Here the strain along [110] under uniaxial stress serves as the setting to be tuned. The goal is a uniaxial stress of 1.091 GPa for PbTiO3 (P4mm), within 0.200 GPa, as calculated with revPBE in Quantum ESPRESSO 7.5. The calculations are available only at the following settings: -1.5, -0.75, +0.75 and +1.5 %.

A first calculation is made at −0.75 %. It yields −1.254 GPa.

The last result was too low. The correction follows from the fact that more stretching needs more tensile stress. The next run was made at +1.5 %. This gave 2.431 GPa.

The last two runs suggest, by a linear estimate, a setting of about +0.68 %. The closest available one is +0.75 %. It gives 1.225 GPa.

The result meets the target of 1.091 GPa within the tolerance. No further run is needed, and the search ends after three runs.